### Searching among crystals that contain hafnium for a chosen mean nearest-neighbour distance

Goal: find which of 11 crystals that contain hafnium has a mean nearest-neighbour distance of 2.11 Å, within 0.03 Å. We calculate the mean nearest-neighbour distance one candidate at a time with PBE in CP2K.

For guidance we list the known mean atomic mass of each candidate:

```
candidate          mean atomic mass (u)
ScHfH4 (R-3m)                        38
NaLaHf2O6 (Fm-3m)                    61
HfTi2N3 (I4/mmm)                     53
Hf5Cd (P-62m)                       167
Zr2Hf2CN2 (R3m)                      83
ZrHf3N4 (C2/m)                       85
HfNbGa6 (C2/m)                       86
CeHf3O8 (Pm-3m)                      67
ZrHf3N4 (Pm-3m)                      85
CaMgHfGe2 (Cmmm)                     78
HfPt (Cmcm)                         187
```

The choice follows a trend from earlier results: in crystals that contain hafnium, the mean atomic mass and mean nearest-neighbour distance mostly rise together, so a higher mean atomic mass points to a larger mean nearest-neighbour distance. CaMgHfGe2 goes first, with a mean nearest-neighbour distance of 2.76 Å. Above target, so a lower mean atomic mass is next: HfTi2N3 (53 u) gives 2.11 Å. This crystal is the one the search looks for, so it stops here.